The question addressed is which pressure brings the band gap of Cs2O (R-3m) to 1.33 eV, within 0.02 eV. Answers are obtained from PBEsol calculations carried out in FLEUR. All structures were first relaxed using r2SCAN, and the present calculations were performed on these relaxed structures. Calculations are available only at the following settings: 0, 0.5, 1 and 1.5 GPa.

A first calculation is made at 0.5 GPa and returns 1.09 eV. The value is too low. Since one run alone does not indicate the direction, a further calculation is performed at 0 GPa. It yields 0.91 eV. The last two results, joined by a straight line, point to about 1.17 GPa. Calculation at the nearest available setting, 1 GPa, returns 1.22 eV. A linear estimate from the two latest runs gives approximately 1.35 GPa. The nearest available setting is 1.5 GPa, where the result is 1.32 eV. This value satisfies the tolerance, and the search therefore ends.